Among 9 crystals that contain gallium, a crystal is sought whose minimum optical phonon frequency lies within 2.00 cm⁻¹ of 45.25 cm⁻¹. The minimum optical phonon frequency is obtained candidate by candidate from PBEsol calculations in VASP 6.6.1. The candidates and their bulk moduli, as known from earlier calculations, are summarised below.

```
candidate            bulk modulus (GPa)
Ga2Se2S (Cm)                      33.59
LiGaTe2 (I-42d)                   29.53
Al2GaP2N (P3m1)                  103.19
NbGa3 (I4/mmm)                   138.46
GaCuS2 (P6_3/mmc)                 77.01
Al2GaSbAs2 (P3m1)                 62.60
GaSb2AsP2 (Imm2)                  59.28
CaGa2 (cubic Laves)               56.05
YAl2GaN4 (P-42m)                 165.27
```

Earlier results for crystals that contain gallium show that those with a higher bulk modulus mostly have a higher minimum optical phonon frequency, and this guides the choice of candidates.

The search started from YAl2GaN4, for which the calculated minimum optical phonon frequency is 169.39 cm⁻¹. Because the result is too high, a candidate with a lower bulk modulus followed, namely LiGaTe2 with 29.53 GPa. The calculated value is 41.82 cm⁻¹. A straight line through the last two results places the target at a bulk modulus of about 33.18 GPa. Of the remaining candidates, Ga2Se2S comes nearest, at 33.59 GPa, and it gave 43.52 cm⁻¹. This identifies the crystal sought, and no further candidates need to be examined.